This search asks which of 11 crystals that contain phosphorus reaches a band gap of 1.842 eV, with a tolerance of 0.070 eV. The calculations use RPBE in Elk 10.4.9 and treat the candidates one by one. The structures used here were not relaxed with the same method but had been relaxed beforehand with PBEsol.

Before calculating anything, we collect the known mean atomic mass of every candidate in a table.

```
candidate          mean atomic mass (u)
Al3InP4 (P-43m)                    40.0
AuAsPI (Pmm2)                     107.4
TaNbP2 (P-6m2)                     84.0
Al4SbP3 (P-43m)                    40.3
Cd2PI (R3m)                        95.7
Al2GaAsP2 (I-4m2)                  43.4
NbP (rock salt)                    61.9
NbP (I4_1md)                       61.9
GaP (zinc blende)                  50.3
In2AsP (P-4m2)                     83.9
Ti2SnP (P6_3/mmc)                  61.4
```

Earlier work on crystals that contain phosphorus shows a trend that helps here, since a higher mean atomic mass tends to come with a smaller band gap. Following this trend, we can pick the next candidate more sensibly. To get started, we calculate Al2GaAsP2 and obtain 1.615 eV. Since the result is too low, the next candidate should have a lower mean atomic mass. Al3InP4, at 40.0 u, gives 1.833 eV. Since this result falls within the tolerance, we have found the crystal that matches 1.842 eV, after two runs.